Here we search for the biaxial strain in the (0001) plane that gives Zr2Hf2SnS10 (P-3m1) a minimum direct gap of 1.687 eV, with a tolerance of 0.009 eV, by running r2SCAN+rVV10 calculations in VASP 6.6.1. The structures used here were relaxed beforehand with PBE+D3(BJ), another method. Runs are available at -0.75, 0, +0.75 and +1.5 % and at no other settings.

To begin, we try 0 %. The result is 1.752 eV. The value is above the target, but a single run does not show the direction. A second run at +1.5 % gives 1.633 eV. Drawing a straight line through the last two results, we expect the target near +0.82 %. We run at +0.75 %, the closest setting we can use, and get 1.692 eV. That is within the tolerance, and no further runs are needed.